This search finds the pressure that brings the density of SmO (rock salt) to 8.88 g/cm³, with a tolerance of 0.04 g/cm³. All runs were done with PBE in VASP. Keep in mind that the calculations are available at 0, 3, 6 and 12 GPa and at no other settings.

Run 1 is at 0 GPa and yields 8.65 g/cm³. At this point the result is too low. It is known that pressure raises the density. Following that, the next run uses 6 GPa, and the value there is 9.11 g/cm³. Fitting a straight line to the last two runs gives about 3.0 GPa. The nearest available setting, 3 GPa, yields 8.89 g/cm³. That result is close enough to the target, and the search ends.